# Tuning the band gap of GaBO3 (R-3c) by strain along [0001] under uniaxial stress

For GaBO3 (R-3c), at which strain along [0001] under uniaxial stress does the band gap come to 4.112 eV within 0.010 eV? This is settled by PBEsol calculations in VASP 6.6.1. Worth bearing in mind that runs are limited to -1.6, -0.8, 0, +0.8 and +1.6 %.

A first calculation at -1.6 % comes out at 4.254 eV. Value too high on the first run, at the limit of the range. With only one side left to try, -0.8 % is the obvious next step. It returns 4.210 eV. The last two runs, joined by a straight line, point to roughly +0.98 %. Running at +0.8 %, the nearest available, gives 4.105 eV. Inside the tolerance, so no further runs are needed. Three runs in all.